## Data on TiZnO3 (R-3): volume per atom versus biaxial strain in the (0001) plane

At which biaxial strain in the (0001) plane does the volume per atom of TiZnO3 (R-3) come to 10.59 Å³, within 0.02 Å³? The question was answered with r2SCAN calculations carried out in the unnamed code. Runs are available at -1.2, 0, +1.2 and +2.4 % and at no other settings, which means the setting in question can only be one of these.

A first calculation at 0 % yields 10.30 Å³.
It is known that stretching a crystal usually gives it more volume. With the current value too low, this pointed the search toward +1.2 %, and the run there gave 10.45 Å³.
A straight line through the last two runs reaches the target at about +2.3 %, so the nearest available setting, +2.4 %, is taken next and gives 10.59 Å³.
This lies within the tolerance, so the search ends here after three runs.